Which share of Se replaced by S gives Ge2Sn2TeSe3 (Pm) a density of 5.22 g/cm³, within 0.04 g/cm³? Runs with rev-vdW-DF2 in VASP are used to find it. Runs are available only at 0, 33.3, 66.7 and 100 %.

The first setting is 33.3 %. It gives 5.50 g/cm³.

This lies above the target. A single run cannot show the trend, so the next run is at 0 %. The result is 5.75 g/cm³.

A straight line through the last two runs reaches the target at about 71 %. The nearest available setting is 66.7 %. It gives 5.24 g/cm³.

The search finished after three runs. The last result is within the tolerance.